This search seeks the pressure for which the mean nearest-neighbour distance of HfTi2SiO8 (Pmmm) equals 1.8963 Å within 0.0010 Å. All runs are SevenNet-0 calculations in SevenNet. Only the settings 0, 2.5, 5 and 7.5 GPa are available for calculation.

At 0 GPa, the first run yields 1.9184 Å.

The last result was too high. The relevant physical fact is that pressure usually brings the atoms closer together. Accordingly, 2.5 GPa was chosen next. This run gave 1.9105 Å.

A linear estimate from the last two runs places the target near 7.0 GPa. The run at 7.5 GPa, the nearest available setting, gives 1.8960 Å.

This is within the tolerance. The search is complete.

The following table gives every run described above, in the order of execution.

| pressure (GPa) | mean nearest-neighbour distance (Å) |
|---|---|
| 0 | 1.9184 |
| 2.5 | 1.9105 |
| 7.5 | 1.8960 |